Sought: the pressure at which the density of PdTe2 (Pa-3) reaches 8.53 g/cm³, within 0.02 g/cm³. This is answered by calculations with PBEsol in Quantum ESPRESSO 7.5. The available settings are limited to 0, 1, 2, 3 and 4 GPa.

The search begins at 0 GPa, which gives 8.37 g/cm³.

The value so far is too low. Since pressure raises the density, 1 GPa was run next. It gave 8.45 g/cm³.

A straight line through the last two runs reaches the target at about 2.0 GPa. The nearest available setting, 2 GPa, gives 8.54 g/cm³.

With this, the target of 8.53 g/cm³ is matched within the tolerance. The search ends here.